Our goal is a transverse strain of 0.57 % for MgZn4CdO6 (Cm), within 0.06 %, and the setting we can change is the strain along [100] under uniaxial stress. We find it by running PBEsol calculations in VASP 6.6.1. The settings available to us are limited to -1.5, -0.75, +0.75 and +1.5 %, so the search has to stay within these values.

We begin at −0.75 %. This first run gives 0.28 %. Let us use what we know from physics. The current value is too low, and a crystal that is stretched in one direction usually shrinks across it. That points us toward −1.5 %, and the calculation gives 0.57 %. This is close enough to the target of 0.57 %, so the search ends after two runs.